Which of 14 crystals that contain selenium has a minimum direct gap of 3.1 eV, within 0.1 eV? To answer this, the minimum direct gap was calculated for one candidate at a time with HSE06 in VASP. Earlier calculations provide the formation energy of each candidate, as given in the table below.

| candidate | formation energy (eV/atom) |
|---|---|
| Na2AlBSe4 (I-4) | −0.87 |
| LiInSe2 (R-3m) | −0.93 |
| Zn3Be2Se4S (R3m) | −0.85 |
| CaInAgSe3 (Cm) | −0.99 |
| Al4SeC2S (I-4) | −0.61 |
| Li2AlGaSe4 (I-4) | −1.15 |
| Ca6SeS5 (P-62m) | −2.19 |
| LaAuSe2 (Pnnm) | −1.47 |
| Zn4CdTeSe4 (R3m) | −0.75 |
| La2SeNF (C2/m) | −2.63 |
| Cu2SiSeS2 (Imm2) | −0.53 |
| MgZn3Se2S2 (R3m) | −1.05 |
| In4SeC2S (I-4) | 0.11 |
| Ge4Te3Se (Cm) | −0.08 |

For crystals that contain selenium, earlier results indicate that the minimum direct gap is mostly smaller where the formation energy is higher. This relation was used to choose candidates. To begin, Li2AlGaSe4 is taken, giving a minimum direct gap of 3.6 eV. Too high. A crystal with a higher formation energy is chosen, Zn3Be2Se4S (−0.85 eV/atom), and gives 3.1 eV. This crystal is therefore the one sought, and the search ends here.